This section records a search among 10 films with (110) faces for one with an electron affinity of 3.5 eV, within 0.1 eV. Each candidate was calculated in turn with HSE06 in the unnamed plane-wave code. Values of the band gap from earlier calculations are available for all candidates. They are listed here.

```
candidate	crystal structure	film	band gap (eV)
Mn2As2O7(110)	C2/m	15.7 Å	3.096
AlWO4(110)	C2/m	4.8 Å	2.174
LaNbO4(110)	C2/c	14.6 Å	5.330
ZrO2(110)	P2_1/c	3.6 Å	5.408
NbBiO4(110)	Cmc2_1	11.3 Å	3.871
AuSbTe(110)	C2/c	4.2 Å	1.099
La2SeNF(110)	C2/m	15.1 Å	3.034
LaTaO4(110)	Cmc2_1	3.8 Å	5.568
Cs4TlCl5(110)	I4	7.6 Å	4.938
Ba2Sn3O8(110)	C2/m	17.1 Å	3.599
```

For films with (110) faces, earlier results indicate that a larger band gap mostly goes with a smaller value of electron affinity, and I chose the candidates with this in mind.

My first calculation was for Ba2Sn3O8(110). The result is 2.3 eV. The result lies below the target, so the next candidate was AlWO4(110), with a smaller band gap of 2.174 eV. Its result is 3.5 eV. This is the crystal sought, with a value that matches 3.5 eV within the tolerance.